Among 15 crystals that contain caesium, I searched for one whose longitudinal speed of sound is 2.648 km/s to within 0.100 km/s. Each candidate was calculated separately with PBEsol in Quantum ESPRESSO.

From earlier calculations I already have the volume per atom for every candidate, as shown in the following table.

```
candidate,structure,volume per atom (Å³)
CsRbTeSe4,Cm,32.76
Cs5KTe2H2,I4/mmm,37.18
CsCdH3,cubic perovskite,15.17
Cs2HgSe,Heusler,37.49
Cs2MgZnF6,Fm-3m,14.66
Cs2SnBr3Cl3,Fmm2,33.06
CsH,CsCl type,25.79
CsRbI2,P4/mmm,52.38
Cs3RbBr4,Pm-3m,45.07
CsRbPdCl6,F-43m,27.93
CsTiTlF6,P3m1,18.00
CsSr2AsI2,P-6m2,39.36
Cs2RbInF6,Fm-3m,20.89
CsRbF2,P4/mmm,24.37
CsCaF3,cubic perovskite,18.11
```

For crystals that contain caesium, earlier results show that a larger volume per atom mostly goes with a lower longitudinal speed of sound, and I choose the next candidate on that basis.

1. My first calculation was for CsRbI2. It gave 2.125 km/s.
2. To bring the value up, I picked Cs3RbBr4, with a smaller volume per atom (45.07 Å³), and got 2.363 km/s.
3. Linear estimate: volume per atom of about 36.32 Å³. Nearest remaining candidate: Cs5KTe2H2, 37.18 Å³. Result: 2.497 km/s.
4. From a straight line through the last two results, the target lies at a volume per atom of about 28.29 Å³. The run for CsRbPdCl6, the nearest remaining candidate at 27.93 Å³, gave 2.481 km/s.
5. Contrary to the rule of thumb, CsRbPdCl6 lies further from the target. The volume per atom is evidently not all that counts, and I went on with further candidates. To bring the value up, I picked CsH, with a smaller volume per atom (25.79 Å³), and got 2.650 km/s.

That matches the target of 2.648 km/s within the tolerance, so this is the crystal I was after.